# On the pressure required for a given lattice parameter c of Ga2In3As3P2 (R3m)

Which pressure brings the lattice parameter c of Ga2In3As3P2 (R3m) to 50.306 Å, within 0.030 Å? Calculations with PET-MAD-S 1.6 in UPET can answer this. Runs are possible at 0, 1, 2 and 3 GPa and at no other settings.

At 0 GPa, the calculation gives 50.955 Å. Because pressure usually shortens the lattice parameters, and the current value is too high, the appropriate next step is 1 GPa. The run there gives 50.720 Å.

Drawing a straight line through the two most recent points puts the target near 2.8 GPa, so the next run is at 3 GPa, the closest setting available, and it yields 50.299 Å. With the result inside the tolerance, the search stops at this point.

All of the runs discussed so far are collected in the following table, in the sequence in which they were performed.

| pressure (GPa) | c (Å) |
|---|---|
| 0 | 50.955 |
| 1 | 50.720 |
| 3 | 50.299 |